At which strain along [1-100] under uniaxial stress does the volume per atom of SrHfNi2Sb2 (R3m) reach 21.536 Å³, within 0.010 Å³? We answer this with PBEsol calculations in VASP 6.6.1. For this question, the workflow performs runs at -2, -1, 0, +1 and +2 % and at no intermediate setting.

The search begins at 0 %, with a result of 21.400 Å³. Because stretching a crystal usually gives it more volume, a result that is too low points to +1 % as the next setting. That run gives 21.467 Å³.

A straight line through the last two runs reaches the target at about +2.0 %. The nearest available setting is +2 %, which gives 21.538 Å³. This value falls within the tolerance, and the search concludes.